### Determination of the pressure that yields a prescribed volume per atom in CaInH2N (P-6m2)

A sequence of runs with vdW-DF-cx in SIESTA 5.4.2 is carried out to identify the pressure at which the volume per atom of CaInH2N (P-6m2) equals 17.79 Å³ within 0.10 Å³. The settings considered here are restricted to 0, 1, 2 and 3 GPa.

An initial run is made at 0 GPa and results in 19.97 Å³. It is known that pressure lowers the volume per atom. With the current value too high, the calculation was therefore repeated at 2 GPa, which yielded 17.84 Å³. The target is thus reached within the tolerance, and the search was completed after two runs.